To find the biaxial strain in the (001) plane at which SrS (rock salt) has a density of 3.69 g/cm³ (within 0.01 g/cm³), I ran a series of LDA calculations with GPAW. Only 0, +1.2, +2.4 and +3.6 % are available as settings for the runs.

A first calculation at 0 % comes out at 3.84 g/cm³. At this point the result is too high. We know that stretching a crystal usually lowers its density, so the search moves to +2.4 %, and that run gives 3.69 g/cm³. That meets the target: at +2.4 % the value is 3.69 g/cm³, after two runs in total.